# Strain along [100] under uniaxial stress as a handle on the mean nearest-neighbour distance of MgF2 (rutile)

Which strain along [100] under uniaxial stress gives MgF2 (rutile) a mean nearest-neighbour distance of 1.9790 Å, within 0.0006 Å? Calculations with PBEsol in VASP 6.6.1 will tell us. Before guessing, remember that the setting can only be -4.5, -3, -1.5 and 0 %, because those are the runs we are able to do.

First we try 0 %, which gives 1.9836 Å. Here is the reasoning. The value is too high, and stretching a crystal usually moves its atoms apart. Following that, we pick -3 % and get 1.9746 Å.

A linear estimate from the last two runs points to about -1.5 %. Taking the nearest available setting, -1.5 %, we get 1.9786 Å. So we are within the tolerance of the target and can stop here.